**Search among crystals of space group P1 that contain antimony for a target bulk modulus**

Which of 11 crystals of space group P1 that contain antimony has a bulk modulus of 47.53 GPa, within 2.00 GPa? The bulk modulus is calculated with MACE-MPA-0 in MACE, one candidate at a time.

Each candidate has a formation energy from earlier calculations. These are listed below.

```
candidate       formation energy (eV/atom)
MgGeSbAs                            -0.120
MnReSb8                              0.130
Ga6In2SbAsP6                        -0.325
Al3Ga2In6BSb12                      -0.044
Al2In2SbAs2P                        -0.295
PdPt3Bi3Sb5                         -0.364
Bi6Sb2AsPCl2O8                      -1.049
In6Sb2As2PN                         -0.084
Ta2SbAsO8                           -2.310
TaSbO5                              -2.219
Al5Sb3AsP                           -0.291
```

For crystals of space group P1 that contain antimony, earlier results link a higher formation energy to a lower bulk modulus in most cases. Candidates are chosen with this in mind. The search starts with Al2In2SbAs2P, which gives 60.54 GPa. Since the value is above the target, the search moves to a higher formation energy. In6Sb2As2PN, at -0.084 eV/atom, yields 54.64 GPa. Too high. A crystal with a higher formation energy is chosen, MnReSb8 (0.130 eV/atom), and gives 48.20 GPa. This crystal is the one sought, and the search stops after three runs.